Choice of a crystal with a prescribed mean nearest-neighbour distance from crystals that contain barium

Which of 12 crystals that contain barium comes to a mean nearest-neighbour distance of 2.14 Å, within 0.01 Å? Calculations with MS1 in VASP, made one candidate at a time, answer this. For all candidates the mean atomic mass is known beforehand, as shown here.

| candidate | mean atomic mass (u) |
|---|---|
| Ba4ZrHfTi2O12 (I4/mmm) | 55.3 |
| BaSrBi2O6 (Cm) | 73.9 |
| Ba3Ga2O6 (I4/mmm) | 58.9 |
| BaZnO2 (Cmcm) | 58.7 |
| Ba3In2O6 (I4/mmm) | 67.1 |
| Ba2ZrTiO6 (P4/mmm) | 51.0 |
| Ba2SnO4 (I4/mmm) | 65.3 |
| BaTiO3 (Amm2) | 46.6 |
| BaSi2 (CdI2 type) | 64.5 |
| Ba2HfTiO6 (P4/mmm) | 59.7 |
| BaSrSb2O6 (Cm) | 56.4 |
| Ba3Tl2O6 (I4/mmm) | 83.3 |

Earlier results for crystals that contain barium show that those with a higher mean atomic mass mostly have a larger mean nearest-neighbour distance, and I used this to guide the choice. A first calculation for Ba2SnO4 gave 2.24 Å. To bring the value down, I chose Ba3Ga2O6, whose mean atomic mass is lower at 58.9 u. Its result was 2.16 Å. A straight line through the last two results put the target at a mean atomic mass of about 57.3 u. Of the remaining candidates, BaSrSb2O6 came nearest (56.4 u) and gave 2.16 Å. The value was too high. Ba4ZrHfTi2O12 has a lower mean atomic mass (55.3 u) and gave 2.18 Å. Ba4ZrHfTi2O12 did not follow the expected trend, and its result lies further from the target. Factors other than the mean atomic mass evidently play a part. With the result too high, a lower mean atomic mass was called for, and Ba2ZrTiO6 (51.0 u) came next, giving 2.19 Å. The result for Ba2ZrTiO6 moved away from the target, against the rule of thumb, so the mean atomic mass is not all that counts. With the result too high, a lower mean atomic mass was called for, and BaTiO3 (46.6 u) came next, giving 2.14 Å. The calculation for BaTiO3 gave 2.14 Å, which meets the target of 2.14 Å.